The question for GeSn (R-3m) is which share of Ge replaced by P puts its density of states near the Fermi level at 0.17 states/eV per atom, allowing 0.01 states/eV per atom either way. We find out with PBEsol calculations in VASP 6.6.1. The settings available for the runs were 0, 7.14, 12.5 and 25 %, and no others.

Starting with 0 %, we get 0.08 states/eV per atom. With the first run at an extreme setting and its value too low, every remaining setting lies on one side of it. Of these, we take 12.5 % next, and it gives 0.17 states/eV per atom. The result is within the tolerance, so the search is complete after two runs in total.